Finding the biaxial strain in the (0001) plane that gives SiC (R3m) a target mean nearest-neighbour distance

The question is at which biaxial strain in the (0001) plane the mean nearest-neighbour distance of SiC (R3m) reaches 1.888 Å, within 0.002 Å. I answered it with MACE-MPA-0+D3(BJ) calculations in MACE. You can't pick an arbitrary value here. Runs are possible only at -1.6, -0.8, 0, +0.8 and +1.6 %.

A first calculation at -0.8 % comes out at 1.876 Å.

The value so far is too low. Since stretching a crystal usually moves its atoms apart, the next setting to try is 0 %, and that gives 1.887 Å.

That meets the target within the tolerance, and the search ends here.